Target: a Young's modulus of 64.79 GPa, with a tolerance of 5.00 GPa, from a pool of 11 crystals that contain magnesium. We calculate candidates one by one with MACE-MPA-0 in MACE 0.3.16. Here is the mean nearest-neighbour distance of each candidate, as found in earlier calculations.

| candidate | structure | mean nearest-neighbour distance (Å) |
|---|---|---|
| Mg4TiSnO8 | F-43m | 1.97 |
| MgZn2O3 | P6_3mc | 2.00 |
| MgS | zinc blende | 2.47 |
| Mg2Zn5CdO8 | Cm | 2.01 |
| MgZrB2O6 | R-3 | 1.54 |
| CaMgZr2P4 | P4/mmm | 2.68 |
| LuMg2 | cubic Laves | 3.16 |
| Mg2NbO4 | Imma | 2.02 |
| Mg3ZnO4 | P3m1 | 1.99 |
| MgAl4CdO8 | F-43m | 1.96 |
| MgZn3Cd3O7 | Cm | 2.06 |

We can use what is known for crystals that contain magnesium. In earlier results, those with a larger mean nearest-neighbour distance mostly had a lower Young's modulus, so that is how we pick.

Starting with Mg4TiSnO8, we get 181.12 GPa.

Above the target, so a larger mean nearest-neighbour distance is next: LuMg2 with 3.16 Å. Result: 61.91 GPa.

This is the crystal we were after, found after two runs.